**Selecting from crystals that contain selenium by band gap**

Using GPAW with HSE06@PBE, we screen 10 crystals that contain selenium one by one for a band gap of 4.365 eV within 0.100 eV. All crystal structures had been relaxed with PBEsol prior to these calculations. Known values of mean atomic mass for all candidates are given below.

| candidate | mean atomic mass (u) |
|---|---|
| Mg2HgSeS2 (Imm2) | 65.4 |
| LiAsSe2 (Cc) | 60.0 |
| Ca4SeO3 (Pm-3m) | 35.9 |
| Mg2Hg2Se3S (Fmm2) | 89.8 |
| NaLiSe (half-Heusler) | 36.3 |
| CdAg2SiSe4 (I-42m) | 84.0 |
| Cd6TeSe2S3 (Cm) | 88.0 |
| Zn3CdSe4 (P3m1) | 78.1 |
| GePbSeS3 (P1) | 75.8 |
| Ge8Te4Se3S (C2/m) | 85.0 |

Among crystals that contain selenium, a higher mean atomic mass has mostly gone with a smaller band gap in earlier results, and this guides the search. For Mg2Hg2Se3S, the first candidate, the band gap is 1.570 eV. The value is too low. Ca4SeO3, with a lower mean atomic mass (35.9 u), gives 4.356 eV. This is the crystal sought, found after two runs.